## Which of the crystals that contain gallium has the wanted minimum direct gap

The question is which of 16 crystals that contain gallium has a minimum direct gap of 4.80 eV, within 0.20 eV. We calculate the minimum direct gap with HSE06@PBE in GPAW 26.7.0, one candidate at a time. The structures weren't relaxed again. They had been relaxed with PBE before. For each candidate the mean atomic mass is already available, as listed below.

```
candidate    structure  mean atomic mass (u)
LaGa2BiO6           R3                  58.3
YAlGaN3             Cm                  37.9
Al2Ga2AsP3        Amm2                  45.2
AlGaIn2N4         Fmm2                  47.8
Ga6Se7          P2_1/m                  74.7
Lu2AlGaO6           Cm                  54.3
Al2Ga5InAs8         Cm                  69.8
Al2GaP3             Cm                  36.1
Rb6AlGaO6           Cm                  50.4
Al5GaN6             R3                  24.1
Al3GaS6             R3                  34.3
Ga2InBN4          P3m1                  40.1
GaBP2             P3m1                  35.6
AlGa2As3         I-4m2                  65.2
Ga3As2P             Cm                  65.0
Ga4SbAsP2         Pmm2                  67.2
```

We can lean on what is known for crystals that contain gallium. There, those with a higher mean atomic mass have mostly shown a smaller minimum direct gap, and this guides the choice.

Let's begin with Ga6Se7. Its minimum direct gap is 1.31 eV. The value is below the target, so we move to YAlGaN3, with its lower mean atomic mass of 37.9 u. It gives 3.84 eV. We're under the target, so the next candidate should have a lower mean atomic mass. Al5GaN6 has 24.1 u, and it comes out at 4.92 eV. This is close enough to the target of 4.80 eV, so the search can stop with this crystal.